We search 13 crystals that contain gold for one whose Debye temperature equals 203.67 K within 6.00 K. Each candidate requires a calculation with PBE, carried out in the unnamed code. The volume per atom of each candidate is known from earlier calculations and is listed in the following table.

| candidate | structure | volume per atom (Å³) |
|---|---|---|
| LiAuO | I4/mmm | 13.855 |
| AuPd | P4/mmm | 16.576 |
| CuAuSn2 | P-3m1 | 21.465 |
| Lu3ScAu4Sn4 | P-43m | 24.217 |
| AgAuPd2 | C2/m | 16.498 |
| AgAu7 | Fm-3m | 17.928 |
| ScGaAu2O4 | P-3m1 | 13.314 |
| Ti3Au | Cu3Au type | 16.898 |
| InAuSb2 | R3m | 33.098 |
| KNaAu2S2 | Amm2 | 27.849 |
| AuPtSn2 | P-3m1 | 22.217 |
| LaInAu | P-62m | 25.896 |
| K2Au2GeSe4 | Fddd | 29.769 |

Since earlier results for crystals that contain gold show that a larger volume per atom mostly comes with a lower Debye temperature, the candidates are chosen with this in mind. The search opens with AgAuPd2. Its Debye temperature is 246.77 K. The result exceeds the target. The next candidate therefore has a larger volume per atom: CuAuSn2 (21.465 Å³), which gives 200.11 K. This crystal is therefore the one that was sought, and the search ends here.